Selecting from point defects in crystals that contain silicon by their change in volume per atom

We look for a change in volume per atom of 2.354 %, to within 0.100 %, among 12 point defects in crystals that contain silicon, calculating the candidates one by one with SG4 in VASP. Earlier calculations provide the distance to the site's neighbours of every candidate. We collect them in the following table.

\begin{tabular}{lrrr}
\hline
candidate & crystal structure & defect & mean distance to neighbours (Å) \\
\hline
SiC & P6\_3mc & Au-doped, cell of 32 atoms & 2.114 \\
Nb3Si & Pm-3n & Hf-doped, cell of 32 atoms & 2.968 \\
Pt2Si & P-62m & 16.7\% Ni & 2.698 \\
ZrNi2Si2 & I4/mmm & Hf-doped, cell of 25 atoms & 2.958 \\
CdCu2SiS4 & Pmn2\_1 & Ge-doped, cell of 32 atoms & 2.238 \\
ZrSiO4 & I4\_1/amd & Ge-doped, cell of 36 atoms & 1.732 \\
NiSi & P2\_13 & Sn-doped, cell of 32 atoms & 2.549 \\
ZnCuAgSiTe4 & I-4 & Ga-doped, cell of 32 atoms & 2.621 \\
WSi2 & P6\_222 & Pt-doped, cell of 27 atoms & 2.634 \\
SrSiO3 & cubic perovskite & Sn-doped, cell of 40 atoms & 1.998 \\
Sr3SiO & Imma & Sn-doped, cell of 40 atoms & 3.595 \\
FeSi & CsCl type & Sn-doped, cell of 32 atoms & 2.470 \\
\hline
\end{tabular}

For point defects in crystals that contain silicon, earlier results suggest that the change in volume per atom is mostly smaller where the distance to the site's neighbours is larger. We let this guide the search. Ga-doped ZnCuAgSiTe4 goes first, with a change in volume per atom of 0.238 %. To bring the result up, we choose Sn-doped SrSiO3, whose distance to the site's neighbours is smaller at 1.998 Å. The calculation gives 4.533 %. From the last two results, a straight line reaches the target at a distance to the site's neighbours of about 2.314 Å. We take Ge-doped CdCu2SiS4 (2.238 Å), the nearest remaining candidate, and get 0.833 %. Drawing a straight line through the last two points, we expect the target at a distance to the site's neighbours of roughly 2.139 Å. Au-doped SiC, with 2.114 Å, is nearest among those left. Its result is 2.363 %. With this result inside the tolerance, the search has found its crystal after four runs.